For AlGa5N6 (Cm), the aim is a lattice parameter a of 13.911 Å, within 0.100 Å. The share of N replaced by P is varied, and each setting is calculated with PBEsol in VASP 6.6.1. The accessible settings are limited to 0, 16.7, 50, 83.3 and 100 %.

The search begins at 100 %, which yields 14.287 Å.

The opening run, at an outermost setting, returned a value above the target. All remaining candidates lie on one side of it. The search continues with 83.3 %, which gives 13.887 Å. This lies within the tolerance of the target, and the search ends.